### Finding the biaxial strain in the (010) plane that gives ZnHgS2 (Cm) a target strain normal to the plane

Using PBEsol+D3(BJ) in SIESTA, we looked for the biaxial strain in the (010) plane at which the strain normal to the plane of ZnHgS2 (Cm) equals 1.1 % to within 0.2 %. The settings open to us are -1.5, -0.75, +0.75 and +1.5 %, and no runs are possible in between.

The search begins at +1.5 %, where the value is -1.8 %. Our current value is too low. Physics points the way here: a crystal that is stretched in a plane usually gets thinner across it. Following that, we moved to +0.75 % and obtained -0.9 %.

The linear estimate from the last two runs is about -0.92 %. The closest setting we can use is -0.75 %, which yields 1.0 %. The result is within the tolerance, which completes the search after three runs.